Which biaxial strain in the (0001) plane gives GaInAsP (R3m) a minimum direct gap of 0.149 eV? The tolerance is 0.003 eV. Runs with PBE in VASP 6.6.1 settle this. Only the settings -2, -1, 0 and +1 % are available for runs.

At 0 % the result is 0.154 eV.

The value is too high. One run gives no direction. The second run, at -1 %, yields 0.192 eV.

The search went the wrong way. Going to the other side, at +1 %, gives 0.147 eV.

The result matches the target of 0.149 eV within the tolerance. The search stops after three runs.

The exact target of 0.149 eV corresponds to roughly +0.71 %. This follows from interpolation between the runs.